A band gap of 1.3 eV, within 0.1 eV, is looked for among 8 crystals of space group Pm. Candidates are calculated singly with PBE in ABINIT. The crystal structures had been relaxed with PBEsol before these calculations.

Already available for all candidates is the mean atomic mass, as listed below.

\begin{tabular}{lr}
\hline
candidate & mean atomic mass (u) \\
\hline
Ni2PdIrSi4 & 66.0 \\
AlGa7SbAs5P2 & 67.1 \\
Ti4IrW3Si8 & 72.5 \\
Sc2TaVAl2As2 & 65.7 \\
Ga3AlN4 & 36.5 \\
ScAlIn2N4 & 44.7 \\
WSnO5 & 54.6 \\
La2LuScO6 & 59.4 \\
\hline
\end{tabular}

The candidates were chosen with the help of a trend seen in earlier results for crystals of space group Pm: where the mean atomic mass is higher, the band gap is mostly smaller. First, Sc2TaVAl2As2 is tried, giving 0.0 eV. Since the value is too low, a lower mean atomic mass is looked for. WSnO5 (54.6 u) is chosen and gives 0.4 eV. Too low a value is found, so the search moves to a lower mean atomic mass. For ScAlIn2N4, with 44.7 u, 1.1 eV is obtained. The value lies below the target, and a candidate with a lower mean atomic mass is taken: Ga3AlN4 (36.5 u), which gives 2.4 eV. Search outcome: no match. According to the guiding rule and the values computed so far, the wanted crystal should have a mean atomic mass in the range 36.5 u to 44.7 u. No candidate left untested falls within this range. The closest value, 1.1 eV, was given by ScAlIn2N4.